### Search among crystals of space group P4mm that contain silicon for a target elastic constant C33

Which of 13 crystals of space group P4mm that contain silicon has an elastic constant C33 of 358.9 GPa, within 10.0 GPa? The elastic constant C33 is calculated with SevenNet-l3i5 in SevenNet 0.13.0, one candidate at a time.

The table lists the formation energy of every candidate, taken from earlier calculations.

```json
[
  {"candidate": "Ni3PdPt2Si6", "formation energy (eV/atom)": -0.5021},
  {"candidate": "PdPt2Si3", "formation energy (eV/atom)": -0.5486},
  {"candidate": "SrZrNi4Si4", "formation energy (eV/atom)": -0.6743},
  {"candidate": "TaWSi3Ge", "formation energy (eV/atom)": -0.2839},
  {"candidate": "RuWSi3Ge", "formation energy (eV/atom)": -0.2665},
  {"candidate": "VAlSi2S2", "formation energy (eV/atom)": -0.4027},
  {"candidate": "V2Mn2SiGe", "formation energy (eV/atom)": -0.3052},
  {"candidate": "ScVSi2S2", "formation energy (eV/atom)": -0.8470},
  {"candidate": "Hf2V2SiGe", "formation energy (eV/atom)": -0.6892},
  {"candidate": "Ni3PtSi2Ge2", "formation energy (eV/atom)": -0.3351},
  {"candidate": "CoPd3Si4", "formation energy (eV/atom)": -0.4169},
  {"candidate": "CoNi3Pt2Si6", "formation energy (eV/atom)": -0.4671},
  {"candidate": "Ni3Pt2MoSi6", "formation energy (eV/atom)": -0.4439}
]
```

In earlier results for crystals of space group P4mm that contain silicon, those whose formation energy is higher mostly have a higher elastic constant C33. The selection follows this rule, restricted to crystals of space group P4mm that contain silicon. The first candidate is ScVSi2S2, with an elastic constant C33 of 111.2 GPa. The result falls short of the target. Next is Ni3PdPt2Si6, whose formation energy is higher at -0.5021 eV/atom, and it gives 354.4 GPa. This crystal is the one sought, and the search ends after two runs.